We look for the pressure that gives GeO2 (rutile) a lattice parameter c of 2.8642 Å, to within 0.0020 Å. Each run is a rigid-ion Morse calculation in LAMMPS 22 Jul 2025. The choice of settings is fixed. Calculations can be done at 0, 4, 8, 12 and 16 GPa, and at no other values.

Run one is at 8 GPa. It yields 2.8603 Å. Our value is too low. Because pressure usually shortens the lattice parameters, the search moves toward 4 GPa. That run gives 2.8700 Å. Between 4 GPa and 8 GPa lies the target, 2.8642 Å. These two settings are neighbours. Yet neither result is within the tolerance. The nearer one is 8 GPa, giving 2.8603 Å. Drawing a straight line between them, the target is reached at about 6.4 GPa.